# Target density for FeCoB2 (Pmn2_1): scan of biaxial strain in the (001) plane

At which biaxial strain in the (001) plane does the density of FeCoB2 (Pmn2_1) reach 7.090 g/cm³ within 0.010 g/cm³? Determined by calculations with PBEsol in GPAW. Runs are possible only at 0, +1, +2 and +3 %.

Starting at +2 %, the result is 7.183 g/cm³.
As stretching a crystal usually lowers its density, a value that is too high points to +3 %. That run gives 7.095 g/cm³.
The search is complete after two runs, as this result lies within tolerance.